Finding the pressure at which InCuO2 (P4mm) has the required lattice parameter a

This section looks for the pressure at which the lattice parameter a of InCuO2 (P4mm) is 3.9619 Å, within 0.0030 Å. All runs use PBE in VASP. Calculations can be carried out only at the following settings: 0, 1.5, 3 and 6 GPa.

At 0 GPa, the first run gives 3.9988 Å. It is known that pressure usually shortens the lattice parameters. With the current value too high, the search moves to 1.5 GPa, and the run returns 3.9794 Å. A straight line through the last two runs reaches the target at about 2.9 GPa. The nearest available setting is 3 GPa, which gives 3.9628 Å. This is within the tolerance of the target, and the search ends.